Target: a density of 11.0 g/cm³, with a tolerance of 0.3 g/cm³, from a pool of 13 crystals of space group P3m1. We calculate candidates one by one with PBEsol in GPAW. Listed below is the known mean atomic mass for each of the candidates.

```
candidate	mean atomic mass (u)
GaIn3Sb2As2	101
AlIn3P4	62
Hf2TaSiC2	98
Cd4As2S	90
NbSi3C4	28
Al2GaInSb4	91
Si5Ge6Sn	58
Sr3GeS	74
ZnSiN2	30
V3Re7	146
MgSnN2	43
NaLi5Sb2	38
Zn6Te3Se2S	80
```

For crystals of space group P3m1, earlier results point to a pattern: when the mean atomic mass is higher, the density is mostly higher as well. We choose candidates with that in mind.

For Zn6Te3Se2S, the first candidate, the density is 5.5 g/cm³. Below the target, so a higher mean atomic mass is next: V3Re7 with 146 u. Result: 16.9 g/cm³. A straight line through the last two results puts the target at a mean atomic mass of about 112 u. The nearest remaining candidate is GaIn3Sb2As2, at 101 u, and it gives 5.6 g/cm³. Look at the interval first. The rule and the results put the wanted mean atomic mass between 101 u and 146 u. Then look at what is still untried: none of it lands in that interval. That leaves GaIn3Sb2As2 as the closest result, at 5.6 g/cm³, after three runs.